Finding the pressure that gives CdSe (wurtzite) a chosen band gap

This search looks for the pressure that gives CdSe (wurtzite) a band gap of 1.260 eV. The tolerance is 0.010 eV. Each run uses r2SCAN+D4 in VASP. Settings are fixed in advance. They are 0, 2, 4, 6 and 8 GPa, and runs are possible at these only.

The first run is at 0 GPa. It gives 1.109 eV. Run one sat at the edge of the available settings. It came out too low. The remaining candidates all lie on one side. Next is 2 GPa. Its value is 1.190 eV.

A straight line through the last two runs reaches the target at about 3.7 GPa. The nearest available setting is 4 GPa. It gives 1.259 eV. This is within the tolerance. The search ends.